# Finding the pressure that gives Y2CdSe4 (P3m1) a chosen density

The pressure is varied until the density of Y2CdSe4 (P3m1), calculated with PBEsol in VASP, lies within 0.007 g/cm³ of 4.443 g/cm³. The choice is limited to 0, 0.5, 1 and 1.5 GPa, since runs are possible only there.

The search starts at 0 GPa, which gives 4.397 g/cm³. So far the result is too low, and pressure raises the density. The search therefore continues with 1 GPa, giving 4.495 g/cm³. A straight line through the last two runs reaches the target at about 0.47 GPa. The nearest available setting, 0.5 GPa, gives 4.447 g/cm³. At 0.5 GPa, with 4.447 g/cm³, the target of 4.443 g/cm³ is met after three runs.